This search looks for the strain along [100] under uniaxial stress at which the band gap of BeO (P4_2/mnm) equals 7.72 eV within 0.01 eV. Each run is an r2SCAN-L calculation in VASP 6.6.1. Calculations can be run at -3, -2, -1 and 0 %, but not at values in between or beyond these.

The run at −3 % comes first and gives 7.74 eV.

Because the first run, at the end of the range, gave a value that was too high, I could only move in one direction. I chose −1 % and obtained 7.67 eV.

The straight line through the last two results crosses the target at about −2.4 %. At the nearest setting, −2 %, I get 7.72 eV.

This result is close enough to the target of 7.72 eV, and I end the search after three runs.